Among 14 crystals of space group P6_3/mmc, I looked for one with a density of 4.8 g/cm³ within 0.3 g/cm³, calculating the density with PET-OMat-S in UPET for one candidate at a time. The candidates and their known mean atomic masses are shown in the table below.

```json
[
  {"candidate": "ZrWN2", "mean atomic mass (u)": 76},
  {"candidate": "Mg3Cd", "mean atomic mass (u)": 46},
  {"candidate": "NaBeAs", "mean atomic mass (u)": 36},
  {"candidate": "Zr3AlC2", "mean atomic mass (u)": 54},
  {"candidate": "CaIn2", "mean atomic mass (u)": 90},
  {"candidate": "Co2Mo", "mean atomic mass (u)": 71},
  {"candidate": "NiS", "mean atomic mass (u)": 45},
  {"candidate": "La2Sn", "mean atomic mass (u)": 132},
  {"candidate": "PbTiO3", "mean atomic mass (u)": 61},
  {"candidate": "Zn3Pt2", "mean atomic mass (u)": 117},
  {"candidate": "ZrCr2", "mean atomic mass (u)": 65},
  {"candidate": "Li2Pt", "mean atomic mass (u)": 70},
  {"candidate": "Ti2Sn", "mean atomic mass (u)": 71},
  {"candidate": "CdCuP", "mean atomic mass (u)": 69}
]
```

Within crystals of space group P6_3/mmc, earlier calculations show that the density mostly rises together with the mean atomic mass, such that a higher mean atomic mass means a higher density. The search followed this trend. The search opened with Li2Pt, which yielded 8.4 g/cm³. Since the result is above the target, the next candidate was NiS, with a lower mean atomic mass of 45 u. This gave 4.9 g/cm³. At 4.9 g/cm³, the 4.8 g/cm³ target is met by NiS. In all, the search required two runs.